Let's find, for Ga3In5Te3Se5 (Cm), the strain along [010] under uniaxial stress at which the mean nearest-neighbour distance is 2.6141 Å, allowing 0.0006 Å either way. The calculations are done with PBE+D3(BJ) in VASP. Our options for the calculation are -3, -2, -1 and 0 %. Any answer has to be one of these.

At −1 %, the first calculation comes out at 2.6124 Å. With the value too low, and given that stretching a crystal usually moves its atoms apart, the next setting to try is 0 %. It gives 2.6155 Å. Here the target, 2.6141 Å, is bracketed by −1 % and 0 %, and there is nothing available in between. Neither result is close enough. 0 % comes nearest, at 2.6155 Å. Interpolating linearly, the target would sit at roughly −0.5 %.